At which thickness of a film with (001) faces does the mean nearest-neighbour distance of Pt (fcc) reach 2.776 Å, within 0.002 Å? Calculations with PBE in VASP answer this. Calculations are available only at the following settings: 4, 9.9, 15.9 and 21.8 Å.

The first run, at 4 Å, gives 2.740 Å. Starting at an extreme setting gave a value below the target. The remaining candidates therefore all lie on one side, and 15.9 Å is tried next. The result is 2.786 Å.

The results at 4 Å and 15.9 Å enclose the target. A run at 9.9 Å gives 2.776 Å. The search is complete, since the result now meets the target of 2.776 Å within the tolerance. It used three runs.